Search among crystals that contain nickel for a crystal with the wanted maximum zone-centre phonon frequency without LO shift

Which of 11 crystals that contain nickel has a maximum zone-centre phonon frequency without LO shift of 297.51 cm⁻¹, within 3.00 cm⁻¹? We calculate the maximum zone-centre phonon frequency without LO shift for one candidate at a time with EAM in LAMMPS. For each candidate, earlier calculations supply the volume per atom, shown in the table that follows.

```json
[
  {"candidate": "Ni5Pd", "structure": "P-6m2", "volume per atom (Å³)": 11.8},
  {"candidate": "AlNi2W", "structure": "Heusler", "volume per atom (Å³)": 13.7},
  {"candidate": "AlNiCu3", "structure": "R3m", "volume per atom (Å³)": 12.6},
  {"candidate": "Al8CoNi7", "structure": "Pmmm", "volume per atom (Å³)": 11.4},
  {"candidate": "Fe2Ni2PdPt3", "structure": "Pmm2", "volume per atom (Å³)": 12.8},
  {"candidate": "CoNi2Pt3", "structure": "P4/mmm", "volume per atom (Å³)": 12.7},
  {"candidate": "CoNi2Cu", "structure": "P4mm", "volume per atom (Å³)": 11.2},
  {"candidate": "FeCoNi", "structure": "Amm2", "volume per atom (Å³)": 11.2},
  {"candidate": "Ni2Au", "structure": "C2/m", "volume per atom (Å³)": 13.1},
  {"candidate": "FeCoNiPd", "structure": "P2/m", "volume per atom (Å³)": 12.2},
  {"candidate": "Co3Ni4Cu", "structure": "P3m1", "volume per atom (Å³)": 11.1}
]
```

Among crystals that contain nickel, a larger volume per atom mostly goes with a lower maximum zone-centre phonon frequency without LO shift, according to earlier results. The search uses this to choose among the candidates.

A calculation on AlNiCu3 opens the search and returns 271.73 cm⁻¹.

To bring the result up toward the target, we choose a smaller volume per atom: FeCoNiPd with 12.2 Å³, giving 285.82 cm⁻¹.

A linear estimate from the last two results points to a volume per atom near 11.9 Å³. The closest remaining candidate is Ni5Pd, at 11.8 Å³, and it yields 297.37 cm⁻¹.

That identifies the crystal in question, which ends the search after three runs.